At which biaxial strain in the (0001) plane the volume per atom of MgGeN2 (P3m1) comes to 12.534 Å³, within 0.010 Å³, is settled here by calculations with PBE in GPAW. Only the settings -0.5, 0, +0.5 and +1 % were available for the runs.

With 0 % as the first setting, the result is 12.348 Å³. It is known that stretching a crystal usually gives it more volume. With the present value too low, the next run therefore uses +1 %, which yields 12.538 Å³. With this value inside the tolerance, the search is complete after two runs.